**Screening crystals of four elements by Debye temperature**

We calculate the Debye temperature of 12 crystals of four elements one by one with MACE-MPA-0 in MACE until one reaches 525.70 K within 10.00 K. Each candidate comes with a known mean atomic mass, collected in the table below.

\begin{tabular}{lrr}
\hline
candidate & structure & mean atomic mass (u) \\
\hline
GaB2As2P & P3m1 & 45.36 \\
SiGePb2O8 & Pm & 53.59 \\
BaZrSeO2 & P4/mmm & 67.90 \\
Ca2Mg2CdO5 & Immm & 32.12 \\
Ba2ZrSnO6 & P4/mmm & 58.06 \\
MnFe7Ni5Pt & P4mm & 66.74 \\
Ta3Nb3Co4Cu2 & I4/mmm & 98.70 \\
TaVWC3 & Imm2 & 75.29 \\
AlB2PN2 & I-4m2 & 17.93 \\
Ti4CrAlN2 & P-6m2 & 37.31 \\
TaAl5CuW & P4/mmm & 70.41 \\
Mg2AlInO5 & P6\_3/mmc & 30.05 \\
\hline
\end{tabular}

Earlier results establish a rule that holds for crystals of four elements: as the mean atomic mass rises, the Debye temperature mostly falls. This rule steers the search. Our first calculation, for MnFe7Ni5Pt, gives a Debye temperature of 442.03 K. We continue with SiGePb2O8, whose mean atomic mass is lower at 53.59 u, because the last result is too low. This yields 458.42 K. To bring the result up, we take a crystal with a lower mean atomic mass, namely GaB2As2P at 45.36 u. Its result is 428.99 K. For GaB2As2P, the result departs from the target despite the rule of thumb. The mean atomic mass alone does not determine the outcome. Since the result is too low, the next candidate has a lower mean atomic mass. We choose Mg2AlInO5 (30.05 u) and obtain 532.15 K. This crystal meets the target of 525.70 K, and the search stops.